Among 11 crystals of space group C2/m, we look for a mean nearest-neighbour distance of 2.028 Å, allowing 0.040 Å. Candidates are calculated one after another with PBE in VASP. The mean atomic mass is already known for each candidate and is listed below.

| candidate | mean atomic mass (u) |
|---|---|
| Li2Al3AgO6 | 25 |
| Mn2Al6Cu3Re | 54 |
| VCrSe2 | 65 |
| Zr2CN | 52 |
| Ag2IBr | 106 |
| Zn2Al5 | 38 |
| As4TeSeO4 | 57 |
| Si3SnO8 | 28 |
| Rb2LaLuS4 | 77 |
| ZrNb5N6 | 53 |
| WMoSi4 | 65 |

In earlier results for crystals of space group C2/m, candidates with a higher mean atomic mass were mostly those with a larger mean nearest-neighbour distance. This informs which one we try next.

Our first calculation, for Rb2LaLuS4, yields 2.905 Å. The result is above the target. Next is Li2Al3AgO6, with a lower mean atomic mass of 25 u, giving 2.002 Å. This crystal is the one we were looking for, and the search ends here after two runs.